Which of 11 crystals that contain aluminium has an elastic constant C11 of 128 GPa, to within 10 GPa? Each candidate is calculated in turn with PET-OMat-S in UPET 0.3.1. Earlier calculations give the following formation energy for the candidates:

```
candidate           formation energy (eV/atom)
AlFe6Si (R-3m)                           -0.25
Al7Ni (P-6m2)                            -0.08
Sc3AlGe (Pm-3m)                          -0.14
Al4Ir2Ru2Mo (P3m1)                       -0.17
Zn3Al5Au4 (P-42m)                        -0.32
AlMo2N3 (R32)                            -0.51
LiAl3Ni12 (P4/mmm)                       -0.31
TaAlCoIr (P4mm)                          -0.59
MnAl2Pt4Ru (R-3m)                        -0.48
Na2Al2SiSb (P4mm)                        -0.14
AlCuPt (P3m1)                            -0.36
```

Among crystals that contain aluminium, a higher formation energy has mostly gone with a lower elastic constant C11 in earlier results. The search uses this to pick the next candidate.

The first calculation, for Sc3AlGe, gives an elastic constant C11 of 166 GPa.

Since this lies above the target, the next candidate is Al7Ni, with a higher formation energy of -0.08 eV/atom. It gives 126 GPa.

That matches the target of 128 GPa, and the search stops after two runs.